Among 12 crystals that contain magnesium, I searched for a mean nearest-neighbour distance of 2.49 Å within 0.03 Å, running PBEsol in VASP 6.6.1 for one candidate at a time.

The table lists the candidates and their mean atomic mass, which is known in advance.

| candidate | structure | mean atomic mass (u) |
|---|---|---|
| MgZnSe2 | P-6m2 | 62 |
| MgAg2GeSe4 | I-4 | 79 |
| Mg6Te2Se3S | P3m1 | 56 |
| Mg3Ti2O7 | Cmc2_1 | 23 |
| MgZrAlRu | F-43m | 61 |
| Mg3ZnCd2Te6 | P31m | 94 |
| CaMgFeH6 | F-43m | 14 |
| Mg2Pt3O8 | R-3m | 59 |
| MgScHC | P4/mmm | 21 |
| Mg2SiGeAs4 | I-4 | 56 |
| Mg2CdO3 | P6_3mc | 35 |
| LaMg2NbO6 | Fm-3m | 38 |

For crystals that contain magnesium, previous results show a trend: higher mean atomic mass, mostly larger mean nearest-neighbour distance. The choice of candidates follows it. The calculated mean nearest-neighbour distance of Mg3ZnCd2Te6, the first candidate, is 2.72 Å. Above target, so the next candidate has a lower mean atomic mass: MgZnSe2 at 62 u. It gives 2.51 Å. This crystal meets the target within the tolerance. Total: two runs.